We seek the strain along [001] under uniaxial stress at which Na2CO3 (C2/m) has a minimum direct gap of 4.367 eV, within 0.006 eV. The answer comes from revPBE calculations in GPAW 26.7.0. The geometries come from an earlier relaxation with PBEsol. We can compute results at 0, +1, +2 and +3 %, and at no other setting.

The search begins at 0 %, with a result of 4.412 eV.

The search started from an extreme setting. That run gave a value that was too high. All remaining settings therefore lie on one side. The next choice was +1 %, which gave 4.370 eV. This is within the tolerance, and the search ends.